At which biaxial strain in its plane does the mean nearest-neighbour distance of W2SeS3 (single layer) come to 2.415 Å, within a tolerance of 0.003 Å? Calculations with Stillinger-Weber, carried out in LAMMPS 22 Jul 2025, are used to answer this. Runs were possible at -2, -1, 0, +1 and +2 % only, and the discussion below is confined to these settings.

A first run is made at 0 %, yielding 2.407 Å. At +1 %, the calculation gives 2.421 Å. This setting was selected because the preceding value was too low and because stretching a crystal usually moves its atoms apart. A linear interpolation between the results for 0 % and +1 % suggests that the target of 2.415 Å would be reached at approximately +0.6 %. These two settings are neighbours, however, and neither yields a result within the tolerance, so the search ends without a match. The closer of them is +1 %, with 2.421 Å.